The question was which of 9 crystals of space group Imm2 has a formation energy of -0.93 eV/atom, within 0.03 eV/atom. The formation energy was calculated with r2SCAN+SOC in the unnamed plane-wave code, for one candidate at a time.

Listed below is the mean nearest-neighbour distance of each candidate, taken from earlier calculations.

| candidate | mean nearest-neighbour distance (Å) |
|---|---|
| Cd3SeS2 | 2.5611 |
| HfTaVC3 | 2.1865 |
| W4Si3Ge5 | 2.6243 |
| TiAu7Pt | 2.7600 |
| Mg3SeS2 | 2.4707 |
| Zn3SeS2 | 2.3508 |
| Hg3SeS2 | 2.5730 |
| Cu2SnTe3 | 2.6112 |
| HfTaMoC3 | 2.2227 |

Earlier results for crystals of space group Imm2 show that those with a larger mean nearest-neighbour distance mostly have a higher formation energy, and this was used to guide the choice of candidates.

1. A value of -0.17 eV/atom was obtained for Cu2SnTe3, the first candidate.
2. To bring the result down, Zn3SeS2 was taken next, as its mean nearest-neighbour distance of 2.3508 Å is smaller. It gave -0.94 eV/atom.

This crystal is therefore the one that was looked for, and the search was ended there.